## Crystals that contain arsenic screened for a target minimum direct gap

Among 12 crystals that contain arsenic, which one has a minimum direct gap of 0.913 eV, within 0.040 eV? To answer this, we calculate the minimum direct gap with PBE in GPAW, one candidate after another. The structures used here come from an earlier relaxation with PBEsol. The table gives the mean atomic mass of each candidate. These values are known in advance.

```
candidate	structure	mean atomic mass (u)
Sr6GaAs5	P6_3/mcm	80.8
AlGa2Sb2As	P3m1	80.8
AlGa5As6	Pmm2	68.8
Ga2InAsP2	P3m1	65.2
Cs4NiPdAs4	C2/m	99.6
Ga2AsP	Cmm2	61.3
KCdAs	P4/nmm	75.5
Al3InSb2As2	Pmm2	73.6
RbKY2Cd2As4	Cm	82.7
Sb2As2Te3S3	Cm	87.2
PbAsO3	Fm-3m	66.0
Al2AsP	F-43m	40.0
```

Earlier results suggest a rule that holds for crystals that contain arsenic. Where the mean atomic mass is higher, the minimum direct gap is mostly smaller. We follow this rule in choosing candidates.

We begin with RbKY2Cd2As4. The result is 0.829 eV. Too low. We move to a lower mean atomic mass and select Sr6GaAs5, with 80.8 u. There the value is 0.929 eV. The search is complete after two runs. This is the crystal sought.